Selection from crystals that contain phosphorus for a given band gap

Goal: among 15 crystals that contain phosphorus, one with a band gap of 1.155 eV, within 0.080 eV. Candidates run one by one with r2SCAN+D3(BJ) in VASP 6.6.1. Before these runs, each structure was relaxed with PBEsol.

Known mean atomic mass of the candidates:

```
candidate      structure  mean atomic mass (u)
AlGaPN                Pm                    35
GaInP2             P-4m2                    62
Ga4As3P               Pm                    67
Al2In4Sb4PN        P-4m2                    87
BaSrP4O12           P2/m                    30
Si3P4               P31c                    30
GaInAsP       I2_12_12_1                    73
In4SbAs2P             Pm                    95
Al2GaP3             C222                    36
Cu3SbP              Pmm2                    69
Cu2PbAsP            P4mm                    88
CaZn2BiP            Pmmm                    82
Al2Ga2InP5         I-4m2                    46
Al2In2Bi2AsP        Cmm2                   101
AlBPN             Pmc2_1                    21
```

Earlier results for crystals that contain phosphorus show that those with a higher mean atomic mass mostly have a smaller band gap. This guides the choice. Run 1 is GaInP2, with band gap at 1.422 eV. The result is too high, so Ga4As3P follows, its mean atomic mass higher at 67 u. Result 1.157 eV. This crystal lies within tolerance of the target, and the search is complete.